For SiGe (wurtzite), we vary the strain along [1-100] under uniaxial stress until the uniaxial stress matches 2.861 GPa within 0.300 GPa. All runs use PBE in the unnamed code. The available settings are limited to -2, -1, +1 and +2 %.

At +1 %, the first calculation yields 1.443 GPa. We know that more stretching needs more tensile stress. As the present value is too low, the search continues with +2 % and obtains 2.846 GPa. The result meets the target of 2.861 GPa within the tolerance, so the search stops after two runs.